Tuning the lattice parameter a of GeSn4C3 (P3m1) by adjusting the pressure

Which pressure gives GeSn4C3 (P3m1) a lattice parameter a of 3.68 Å, within 0.01 Å? To find out, we ran rev-vdW-DF2 calculations in VASP 6.6.1 at several settings. The available settings for this search are 0, 2, 4 and 8 GPa, so the answer has to be taken from these alone.

The first run, at 0 GPa, gives 3.71 Å. With the value too high, the choice of the next setting follows from the fact that pressure usually shortens the lattice parameters. Accordingly, 4 GPa is tried next, and it yields 3.66 Å. Based on a linear estimate through the last two runs, the target should lie at about 2.4 GPa. At 2 GPa, the nearest available setting, the result is 3.68 Å. The result is close enough to the target of 3.68 Å, and the search stops after three runs.